The task is to pick from 12 crystals of the CdI2 type the one whose density is 5.152 g/cm³, to within 0.200 g/cm³. Each candidate in turn is calculated with PBE, using VASP. The mean atomic mass is already known for each candidate.

```
candidate  mean atomic mass (u)
Tl2S                      146.9
PdTe2                     120.5
ScSi2                      33.7
PbF2                       81.7
Sn2Te                     121.7
Al2Ni                      37.6
CsC2                       52.3
RuS2                       55.1
SnH2                       40.2
Fe2Pt                     102.3
ReP2                       82.7
Al2Cu                      39.2
```

In crystals of the CdI2 type, a higher mean atomic mass tends to come with a higher density. Earlier results show this, and it steers the next pick.

The first candidate is CsC2. Its density comes out as 6.254 g/cm³.

The result exceeds the target, so a lower mean atomic mass is needed. ScSi2 has 33.7 u and gives 3.217 g/cm³.

The last two results, joined by a straight line, point to a mean atomic mass of about 45.6 u. Nearest among the remaining crystals is SnH2, with 40.2 u. Its result is 5.021 g/cm³.

This is the crystal we looked for.